# The lattice parameter c of Al3B5As8 (Pm) as a function of pressure: work so far

We want to find the pressure at which the lattice parameter c of Al3B5As8 (Pm) comes to 8.9068 Å, to within 0.0300 Å, using rev-vdW-DF2 calculations in VASP. The setup allows runs at 0, 2, 4 and 6 GPa only, and nothing in between.

The search begins at 0 GPa, with a result of 9.3060 Å. Our current value was too high. Physics helps here: pressure usually shortens the lattice parameters. That fixes the side of the next setting, 2 GPa, and the run there gave 9.0743 Å. From a linear estimate through the last two points, the target lies near 3.4 GPa. We ran the closest available setting, 4 GPa, and obtained 8.9082 Å. This result is inside the tolerance, so the search is complete.